## Band gap of ZnCdO2 (P3m1) as a function of thickness of a film with (11-20) faces

For ZnCdO2 (P3m1), the band gap should be 0.64 eV, within 0.02 eV. Which thickness of a film with (11-20) faces gives this? PBEsol calculations in GPAW 26.7.0 are used to find out. The choice of setting is limited to 5.1, 6.8, 8.4 and 10.1 Å.

Start at 8.4 Å. The result is 0.74 eV.

The value is above the target. The direction is not yet known. A second run at 10.1 Å gives 0.65 eV.

The value lies within the tolerance, so we stop.